Biaxial strain in the (0001) plane needed for a chosen electronic permittivity in GaN (wurtzite)

Question: at which biaxial strain in the (0001) plane does the electronic permittivity of GaN (wurtzite) come to 5.364, within 0.010? I answer it with r2SCAN calculations in the unnamed code. Only -2, -1, 0, +1 and +2 % can be computed, so I stay with those.

First run, at 0 %: 5.424.

That is above the target. I cannot yet tell the direction, so I run −2 % as well. Result: 5.329.

From a straight line through the last two runs: about −1.3 %. Next run at −1 %, the closest I can use. Result: 5.371.

That is within the tolerance, so I stop here.